**Screening crystals that contain oxygen by band gap**

This entry searches 10 crystals that contain oxygen for one whose band gap is 2.3 eV to within 0.2 eV. Candidates are calculated one after another with HSE06@PBE, using GPAW 26.7.0. Before these calculations, each structure was relaxed with PBE+D3(BJ).

What is known beforehand is the mean atomic mass of each candidate, as given below.

```json
[
  {"candidate": "Sb3As5O12 (P1)", "mean atomic mass (u)": 46.59},
  {"candidate": "InBrO (Pmmn)", "mean atomic mass (u)": 70.24},
  {"candidate": "Mg4H2O5 (P-3m1)", "mean atomic mass (u)": 16.29},
  {"candidate": "ZnO (rock salt)", "mean atomic mass (u)": 40.69},
  {"candidate": "HgO (P3_121)", "mean atomic mass (u)": 108.29},
  {"candidate": "BiBrO (P4/nmm)", "mean atomic mass (u)": 101.63},
  {"candidate": "MgZnO2 (Pmma)", "mean atomic mass (u)": 30.42},
  {"candidate": "H2O (P4_2nm)", "mean atomic mass (u)": 6.00},
  {"candidate": "ZnPb3O4 (I4mm)", "mean atomic mass (u)": 93.87},
  {"candidate": "ZnCdSnO3 (P4mm)", "mean atomic mass (u)": 57.42}
]
```

Within crystals that contain oxygen, previous results suggest that a higher mean atomic mass usually comes with a smaller band gap, so the mean atomic mass serves as a guide. The crystal InBrO comes first, and its band gap turns out to be 3.1 eV. As the result is too high, the search moves to a higher mean atomic mass and takes ZnPb3O4 (93.87 u), which comes out at 2.9 eV. To bring the result down, a crystal with a higher mean atomic mass is needed, and HgO, with a mean atomic mass of 108.29 u, gives 2.2 eV. The value is close enough to the target of 2.3 eV, so the search ends with this crystal.